## AlBN2 (R3m): the biaxial strain in the (0001) plane for a given elastic constant C11

At which biaxial strain in the (0001) plane does the elastic constant C11 of AlBN2 (R3m) reach 308 GPa, within 10 GPa? Calculations with PBEsol in Quantum ESPRESSO 7.5 answer this. Runs are possible only at -1.5, 0, +1.5 and +3 %.

The first run is at 0 % and gives 449 GPa. This is above the target. To learn which way to go, a second run is made at -1.5 %. It gives 512 GPa. A linear estimate from the last two runs puts the target at about +3.4 %. The closest setting on offer is +3 %. It gives 314 GPa. This is within the tolerance of the target. The search ends with three runs in total.

The table lists each run described above, in order.

```
strain (%)	C11 (GPa)
0	449
-1.5	512
3	314
```